Calculations with PBE in VASP are made for one candidate at a time, to find which of 12 crystals that contain arsenic has an effective hole mass of 0.153 mₑ within 0.010 mₑ.

The table below lists the band gap of the candidates as known from earlier calculations.

```
candidate           band gap (eV)
Sr3AlAs3 (Cmce)             0.971
Al7InAs2P6 (C2)             1.586
Al2In3As2P3 (R3m)           0.496
Al4GaIn2As7 (Imm2)          0.545
Ga5As4P (I-4m2)             0.405
Al4As3P (R3m)               1.425
Al4SbAs2P (P-42m)           0.626
Al6As5P (P3m1)              1.629
Li4Zn4As3P (P-43m)          0.753
K4Ag2AsP (Amm2)             1.183
Al4Ga2InAs6P (Cm)           0.938
Al3Sb2As (I-4m2)            0.879
```

It is known from earlier results for crystals that contain arsenic that the effective hole mass is mostly larger when the band gap is larger. The search is directed accordingly.

For Al4GaIn2As7, taken first, the effective hole mass is found to be 0.298 mₑ. As the value is too high, Ga5As4P is calculated next, its band gap being smaller at 0.405 eV. The result is 0.069 mₑ. With a straight line through the last two results, the target is placed at a band gap of about 0.456 eV. Of the candidates left, Al2In3As2P3 is nearest, at 0.496 eV, and the result is 0.153 mₑ. The crystal sought is thus found after three runs.